The search covers 11 crystals that contain gallium, looking for one with a band gap of 4.51 eV, within 0.10 eV. Each candidate is calculated separately with HSE06@PBE in GPAW. These calculations start from structures that had already been relaxed with PBEsol. The following table lists the known mean atomic mass of each candidate.

\begin{tabular}{lr}
\hline
candidate & mean atomic mass (u) \\
\hline
GaInHgS4 (I-4) & 73.3 \\
ZnGa2Te4 (I-4) & 102.2 \\
AlGa7Sb8 (Pmm2) & 93.1 \\
AlGaSe3 (R3c) & 66.7 \\
Ga2CdO4 (spinel) & 45.1 \\
AlGa2In3As3P3 (Cm) & 69.0 \\
Al2GaN3 (Imm2) & 27.6 \\
LiGaS2 (P3m1) & 35.2 \\
AlGa5Sb6 (P3m1) & 92.2 \\
AlGa2InO6 (R3) & 37.7 \\
Ga4AsP3 (P-4m2) & 55.8 \\
\hline
\end{tabular}

Among crystals that contain gallium, a higher mean atomic mass has mostly gone with a smaller band gap in earlier results, and the search uses this to pick candidates. First up is LiGaS2, which gives 1.68 eV. The value falls short, which calls for a lower mean atomic mass. Next comes Al2GaN3, with 27.6 u, and it yields 4.58 eV. This crystal meets the target, and the search stops here.